A target maximum zone-centre phonon frequency without LO shift among crystals that contain tin

Which of 14 crystals that contain tin has a maximum zone-centre phonon frequency without LO shift of 158.2 cm⁻¹, within 30.0 cm⁻¹? The maximum zone-centre phonon frequency without LO shift is calculated for one candidate at a time with PET-MAD-S 1.6 in UPET 0.3.1.

The table below lists the mean nearest-neighbour distance for each candidate. These values come from earlier calculations.

<table>
<tr><th>candidate</th><th>structure</th><th>mean nearest-neighbour distance (Å)</th></tr>
<tr><td>Au2PdSn2Sb</td><td>P-4m2</td><td>2.82</td></tr>
<tr><td>LiInPtSn</td><td>F-43m</td><td>2.86</td></tr>
<tr><td>LaPt2GeSn</td><td>Pmm2</td><td>2.72</td></tr>
<tr><td>Sn4PbS5</td><td>I4/mmm</td><td>2.86</td></tr>
<tr><td>Si3Ge4Sn3</td><td>R3m</td><td>2.50</td></tr>
<tr><td>Sn8Te4Se3S</td><td>C2/m</td><td>3.04</td></tr>
<tr><td>PtSn3S8</td><td>R-3m</td><td>2.48</td></tr>
<tr><td>AlCuSn</td><td>Fmmm</td><td>2.67</td></tr>
<tr><td>TiSi4SnC4</td><td>P3m1</td><td>1.97</td></tr>
<tr><td>KSnP</td><td>P6_3mc</td><td>2.83</td></tr>
<tr><td>Zr3Ge4Sn</td><td>P3m1</td><td>2.64</td></tr>
<tr><td>SnSb2Te2S2</td><td>I-4m2</td><td>2.86</td></tr>
<tr><td>Cu3Au5Sn8</td><td>P2/m</td><td>2.70</td></tr>
<tr><td>Si5Sn3C6</td><td>R3m</td><td>1.96</td></tr>
</table>

To decide which candidate to try, we use what is known about crystals that contain tin. Earlier results show that those with a larger mean nearest-neighbour distance mostly have a lower maximum zone-centre phonon frequency without LO shift.

Starting with LaPt2GeSn, we obtain 208.3 cm⁻¹.

The result is above the target. The next choice is a crystal with a larger mean nearest-neighbour distance: Au2PdSn2Sb, at 2.82 Å. It gives 146.8 cm⁻¹.

This result is within the tolerance, so this is the crystal being sought.